### Biaxial strain in the (001) plane as a handle on the minimum direct gap of Si4SnC5 (I-4m2)

Task: find the biaxial strain in the (001) plane at which the minimum direct gap of Si4SnC5 (I-4m2) reaches 2.119 eV, within 0.005 eV. Each trial is a GFN1-xTB calculation in tblite 0.8.0. You may choose from -1.5, -0.75, 0, +0.75 and +1.5 %, and no other settings are possible.

The first run, at 0 %, gives 2.150 eV. The value is too high. One run alone does not tell the direction, so we try -0.75 % next and get 2.177 eV. From a linear estimate based on the last two runs, the target lies near +0.86 %. The closest setting we can use is +0.75 %, giving 2.122 eV. This result lies within the tolerance, and the search ends here.